At which strain along [0001] under uniaxial stress does the volume per atom of SmCuSn (P6_3mc) reach 22.810 Å³, within 0.020 Å³? This is answered by calculations with PBEsol in VASP 6.6.1. Calculations are available only at the following settings: 0, +1.2, +2.4 and +3.6 %.

Run 1 is made at 0 %. It gives 22.432 Å³.

So far the result is too low. It is known that stretching a crystal usually gives it more volume. The search therefore continues with +1.2 %, and the calculation returns 22.514 Å³.

The value moved toward the target but did not reach it. Going further, to +2.4 %, gives 22.656 Å³.

A linear estimate from the last two points puts the target near +3.7 %, so the run is made at +3.6 %, the closest setting available, and gives 22.803 Å³.

With this the target of 22.810 Å³ is met within the tolerance, and the search is complete.